Determination of the biaxial strain in the (001) plane at which Ti5VO10 (Amm2) attains a target mean nearest-neighbour distance

The aim was to find the biaxial strain in the (001) plane for which the mean nearest-neighbour distance of Ti5VO10 (Amm2) equals 1.9393 Å to within 0.0010 Å. To this end, PBEsol calculations were run with the unnamed plane-wave code. Only the settings 0, +1, +2 and +3 % can be used for the runs.

Initially, 0 % was used, and 1.9155 Å was obtained. So far the result is too low. It is known that stretching a crystal usually moves its atoms apart. Accordingly, +1 % is chosen as the next setting, and 1.9193 Å is obtained. Although the change was in the right direction, it was insufficient. A run at +3 %, further on, yielded 1.9388 Å. The target of 1.9393 Å is thus met within the tolerance, and the search is ended after three runs.